We looked for the share of Ga replaced by Al that brings the band gap of Ga3InAs3P (Pm) to 0.343 eV (tolerance 0.040 eV), calculating with PBEsol in Quantum ESPRESSO. The settings open to us are limited to 0, 33.3, 66.7 and 100 %.

The run at 66.7 % comes out at 0.993 eV. That is too high, and one run does not show which way to go, so we tried 33.3 % next, which gives 0.672 eV. Right direction, not far enough: the run at 0 % yields 0.317 eV. This is close enough to 0.343 eV, and the search ends after three runs. An interpolation puts exactly 0.343 eV at about 2.4 %.

For reference, the table below gives every run in the order it was made.

```
share replaced (%),band gap (eV)
66.7,0.993
33.3,0.672
0,0.317
```